Calculations with PBEsol+DMFT in w2dynamics 1.1.5 on the bands of Quantum ESPRESSO 7.5, one candidate at a time, look for a maximum instantaneous d-shell moment of 2.23 μB within 0.02 μB among 13 crystals that contain sulfur. Geometries come from a relaxation with rVV10. The DMFT results are for the paramagnetic state at 600 K.

Earlier calculations give the maximum lasting d-shell moment of each candidate:

```
candidate         max. lasting moment of a d shell (μB)
MoS3 (Cmcm)                                         0.1
MoS2 (P6_3mc)                                       0.1
HfVS4 (P-3m1)                                       0.9
CrCoCuS4 (P222)                                     1.4
MnGa2S4 (P-3m1)                                     4.5
ZrVS4 (P-3m1)                                       0.9
Ga2CuS4 (P-3m1)                                     0.1
HfVSe2S2 (P-3m1)                                    1.1
TiVS4 (P-3m1)                                       0.6
VPt2S6 (C2/m)                                       1.1
Pt2MoS6 (C2/m)                                      1.5
CrCu2S4 (P-42m)                                     0.1
VSnS4 (P-3m1)                                       1.0
```

The search is guided by earlier results for crystals that contain sulfur: where the maximum lasting d-shell moment is larger, the maximum instantaneous d-shell moment is mostly larger as well.

The first candidate, HfVS4, gives 1.91 μB. Since the target is undershot, the next candidate is CrCoCuS4, whose maximum lasting d-shell moment is larger at 1.4 μB, and it returns 1.91 μB. Since the result falls short, the next pick has a larger maximum lasting d-shell moment: Pt2MoS6 at 1.5 μB, yielding 2.22 μB. Close enough to 2.23 μB, so this is the crystal sought.